HfSeS (P2_1/m) and the strain along [001] under uniaxial stress needed for a target uniaxial stress

We look for the strain along [001] under uniaxial stress that brings the uniaxial stress of HfSeS (P2_1/m) to 1.200 GPa, within 0.200 GPa, using SevenNet-l3i5+D3(BJ) calculations in SevenNet. We can compute the crystal only at -1.6, -0.8, +0.8 and +1.6 %.

At +1.6 %, the calculation returns 1.546 GPa.

The value so far is too high. Since more stretching needs more tensile stress, the next run moves to −0.8 %, which gives −0.793 GPa.

The results at −0.8 % and +1.6 % enclose the target. At +0.8 %, between the two, the value is 0.766 GPa.

The target of 1.200 GPa lies between the results for +0.8 % and +1.6 %, two neighbouring settings, yet neither result falls within the tolerance. The closer one is +1.6 %, with 1.546 GPa. A straight line between the two results reaches the target at about +1.25 %.